This search goes through 12 elemental crystals one at a time, calculating the Drude plasma energy with WC in SIESTA 5.4.2, until one reaches 12.8 eV within 0.2 eV. Earlier calculations give the Fermi velocity of each candidate:

```
candidate  structure  mean Fermi velocity (×10⁵ m/s)
La               fcc                           4.664
Ag               fcc                          14.414
Na               bcc                          11.273
Cd               hcp                          13.517
Li               bcc                           8.474
Ca               fcc                           3.979
Al               hcp                          14.993
Mo               bcc                           7.926
Ti               fcc                           3.615
Hf               fcc                           4.895
Y                fcc                           3.813
Li               fcc                           8.024
```

Earlier results for elemental crystals suggest that the Drude plasma energy is mostly higher where the Fermi velocity is higher, and the search uses this as a guide.

Starting with Mo, we obtain 8.7 eV. Below the target, hence a higher Fermi velocity: Al, with 14.993 ×10⁵ m/s, gives 12.7 eV. That identifies the crystal sought, and no further candidates are needed.